Adjusting biaxial strain in the (010) plane to reach a chosen density in ZrTiPb2O6 (Pmm2)

The question was at which biaxial strain in the (010) plane the density of ZrTiPb2O6 (Pmm2) came to 8.135 g/cm³, within 0.008 g/cm³. This was answered by LDA calculations in CP2K 2026.2. We could run the calculations at 0, +0.5, +1 and +1.5 %, and at no other settings.

The series began at 0 %, with a result of 8.188 g/cm³.

The value so far was too high. Since stretching a crystal usually lowers its density, the next run used +1 %, on the side this pointed to, and gave 8.084 g/cm³.

A straight line through the last two runs reached the target at about +0.51 %. The nearest available setting was +0.5 %, which gave 8.136 g/cm³.

The search ended here, since the result was inside the tolerance. Total: three runs.